### Finding the pressure that gives TaVS5 (Pm) a set density of states near the Fermi level

We want the pressure at which the density of states near the Fermi level of TaVS5 (Pm) reaches 0.467 states/eV per atom, within 0.004 states/eV per atom. PBEsol calculations in GPAW answer this. Our data set gives results at 0, 1.5, 3 and 6 GPa only.

At 0 GPa the calculation gives 0.496 states/eV per atom. The first run used a setting at one end of the range and gave a value that is too high. Only settings on one side remain. The next run therefore uses 3 GPa, which gives 0.441 states/eV per atom. A straight line through the last two runs reaches the target at about 1.6 GPa. The nearest available setting is 1.5 GPa. It gives 0.468 states/eV per atom. That is close enough to 0.467 states/eV per atom, and we stop here after three runs.

Read the table from top to bottom to follow the runs as they happened.

\begin{tabular}{lr}
\hline
pressure (GPa) & DOS within 0.2 eV of the Fermi level (states/eV per atom) \\
\hline
0 & 0.496 \\
3 & 0.441 \\
1.5 & 0.468 \\
\hline
\end{tabular}